The minimum direct gap of CdTe (zinc blende) as a function of thickness of a film with (110) faces

At which thickness of a film with (110) faces does CdTe (zinc blende) have a minimum direct gap of 2.242 eV, within 0.010 eV? Calculations with HSE06@PBE in GPAW provide the answer. Before these calculations, the structures were relaxed with a different method, PBEsol. It is worth keeping in mind that the runs are limited to a fixed set of settings, namely 6.9, 9.2, 11.5 and 13.8 Å.

At 9.2 Å, the starting point, the result is 2.170 eV. That is too low, and a single run does not show which way to move, so a second run follows at 6.9 Å. It gives 2.239 eV. This is within the tolerance of the target, so the search ends here.